Among 8 crystals of space group P2/m that contain oxygen, a crystal with a bulk modulus of 233 GPa, within 4 GPa, was sought. The bulk modulus was calculated for one candidate at a time with SevenNet-l3i5 in SevenNet. The candidates and their volumes per atom, as obtained in earlier calculations, are as follows.

| candidate | volume per atom (Å³) |
|---|---|
| TiRu3O8 | 10.745 |
| TiTa2RuO8 | 11.509 |
| HfNbRu2O8 | 11.673 |
| AlCuSb4O12 | 11.759 |
| TaNb3O8 | 12.257 |
| InCu7O4 | 13.763 |
| AlAgSb4O12 | 12.353 |
| AlAuSb4O12 | 12.520 |

The choice of candidates relied on earlier results for crystals of space group P2/m that contain oxygen, in which the bulk modulus is mostly lower where the volume per atom is larger. Starting with TaNb3O8, the bulk modulus comes out as 204 GPa. The value lies below the target. HfNbRu2O8, whose volume per atom is smaller at 11.673 Å³, was calculated next and gives 234 GPa. This crystal meets the criterion, and the search stops here.